**Which of the crystals of three elements has the wanted maximum zone-centre phonon frequency without LO shift**

The question was which of 10 crystals of three elements reaches a maximum zone-centre phonon frequency without LO shift of 165.9 cm⁻¹ within 10.0 cm⁻¹, and we answered it by calculating one candidate at a time with PBE in the unnamed plane-wave code. From earlier calculations, the candidates have the following values of mean nearest-neighbour distance.

\begin{tabular}{lrr}
\hline
candidate & structure & mean nearest-neighbour distance (Å) \\
\hline
ZnPbTe2 & R3m & 2.8023 \\
In2SbP & P-4m2 & 2.6841 \\
Mn2HgSi & P4/mmm & 2.5559 \\
CdCO3 & R-3c & 1.5035 \\
LaAl3Hg & I4mm & 2.7733 \\
ZnCd2S3 & Imm2 & 2.4290 \\
MgZnO2 & P-4m2 & 1.9913 \\
KPd2As2 & P4/mmm & 2.7399 \\
HfTiSe4 & P-4m2 & 2.6284 \\
Pt2SiGe & Pmma & 2.5013 \\
\hline
\end{tabular}

The choice is guided by earlier results for crystals of three elements, in which a larger mean nearest-neighbour distance mostly came with a lower maximum zone-centre phonon frequency without LO shift.

1. The search began with MgZnO2, with a result of 512.2 cm⁻¹.
2. The value is above the target, and the next candidate therefore has a larger mean nearest-neighbour distance. For ZnCd2S3, with 2.4290 Å, the result is 296.3 cm⁻¹.
3. The last two results, taken on a straight line, call for a mean nearest-neighbour distance near 2.6934 Å, and the best match remaining, In2SbP with 2.6841 Å, gives 265.4 cm⁻¹.
4. This is too high, so we turned to a crystal with a larger mean nearest-neighbour distance: ZnPbTe2, whose mean nearest-neighbour distance is 2.8023 Å, gives 163.7 cm⁻¹.

With this the target of 165.9 cm⁻¹ is met within the tolerance, and this crystal is the answer.